We searched for the biaxial strain in its plane that brought the minimum direct gap of PtSe2 (single layer) to 0.84 eV, to within 0.02 eV, using GFN1-xTB calculations in tblite. Only a fixed set of settings was available for the simulations: 0, +1.2, +2.4 and +4.8 %.

The initial run was made at 0 % and gave 1.25 eV.

An extreme setting opened the search and produced a value above the target. The next step therefore went the only way left, to +2.4 %, where the result was 1.05 eV.

A straight line through the last two runs reached the target at about +4.9 %. The nearest available setting was +4.8 %, which gave 0.84 eV.

This matched 0.84 eV closely enough, and the search was complete.